Which pressure gives Pd2Si (P-62m) a lattice parameter a of 6.5250 Å, within 0.0030 Å? Calculations with PBE, carried out in Quantum ESPRESSO 7.5, settle this. Runs can be carried out at 0, 2.5, 5 and 7.5 GPa, and at no other setting.

The search begins at 0 GPa, which yields 6.5464 Å. So far the value is too high. The relevant fact is that pressure usually shortens the lattice parameters. Accordingly, 2.5 GPa is tried next. Its result is 6.5264 Å. This meets the target of 6.5250 Å within the tolerance. Two runs were needed in total.